## Screening of crystals of two elements for a target mean nearest-neighbour distance

The task is to identify which of 13 crystals of two elements has a mean nearest-neighbour distance of 2.735 Å within 0.030 Å. Candidates are calculated one after another with SevenNet-l3i5, using SevenNet. The candidates are listed below together with their mean atomic masses, which are known in advance.

```
candidate         mean atomic mass (u)
PdSe (P4_2/m)                       93
NbAs (I4_1md)                       84
WMo2 (Fmmm)                        125
AlCo (WC type)                      43
Si5Sn7 (P3m1)                       81
Si4Ge (R3m)                         37
Mn3Al (Fm-3m)                       48
CoAs (NiAs type)                    67
Si3N4 (Fd-3m)                       20
Fe4Ni3 (Immm)                       57
SrHg (CsCl type)                   144
CrB (Cmcm)                          31
Co3Cu5 (P-6m2)                      62
```

For crystals of two elements, a higher mean atomic mass has been found in earlier results to go mostly with a larger mean nearest-neighbour distance, and the selection was guided accordingly.

The first candidate is Si4Ge, for which a mean nearest-neighbour distance of 2.381 Å is obtained. A crystal with a higher mean atomic mass is required because the result lies below the target. CoAs, with a mean atomic mass of 67 u, is calculated next and gives 2.410 Å. Since the value is too low, the search moves to a higher mean atomic mass. For PdSe, with 93 u, 2.475 Å is obtained. With the result below the target, WMo2 is selected next for its higher mean atomic mass of 125 u. This yields 2.740 Å. This crystal is thus the one sought, and no further candidates were calculated. In total, four runs were made.